We sought the pressure at which the lattice parameter a of Ti (P6/mmm) reaches 4.6077 Å, within 0.0050 Å, using MEAM calculations in LAMMPS. Runs can be carried out only at 0, 2, 4 and 8 GPa, with no intermediate settings.

Starting at 8 GPa, we obtain 4.5630 Å. So far the value is too low. It is known that pressure usually shortens the lattice parameters, and the search therefore continues with 4 GPa, for which we obtain 4.6086 Å. This value is within the tolerance, so the search ends after two runs. Interpolation between the runs places the setting for exactly 4.6077 Å at roughly 4.08 GPa.